For ZnCu2GeSe4 (I-42m), the aim is a mean nearest-neighbour distance of 2.3614 Å, within 0.0010 Å. The pressure is varied, and each setting is calculated with LDA in CP2K 2026.2. The accessible settings are limited to 0, 0.5, 1 and 2 GPa.

A first run at 0 GPa gives 2.3712 Å.

Because pressure usually brings the atoms closer together, the search can respond to a value that is too high in a definite way. It continues with 0.5 GPa. That run gives 2.3660 Å.

A straight line through the last two runs reaches the target at about 0.94 GPa. The nearest available setting is 1 GPa, which gives 2.3610 Å.

The target of 2.3614 Å is thus met within the tolerance. The search ends after three runs.